Below, 8 crystals that contain silicon are examined one at a time until one has a refractive index at 589 nm within 0.06 of 3.19. Each refractive index at 589 nm is calculated with rev-vdW-DF2 in VASP 6.6.1.

Earlier calculations give the band gap for every candidate, as shown in the following table.

| candidate | structure | band gap (eV) |
|---|---|---|
| SiSe2 | CdI2 type | 0.3 |
| SiO2 | CdI2 type | 6.0 |
| SiSbTe2S | P1 | 0.5 |
| Si2Sb2Te3S3 | P1 | 0.6 |
| Si2Sb2TeS5 | P1 | 0.9 |
| SiSbTe3 | R-3 | 0.3 |
| SiPb5O8 | P-1 | 2.0 |
| SiS2 | CdI2 type | 1.3 |

For crystals that contain silicon, earlier results suggest that a larger band gap usually comes with a lower refractive index at 589 nm, and the search follows this.

First we calculate SiSe2, which gives 3.66.

The result lies above the target, so the search moves to a larger band gap. SiS2, at 1.3 eV, gives 3.16.

The search therefore ends with this crystal.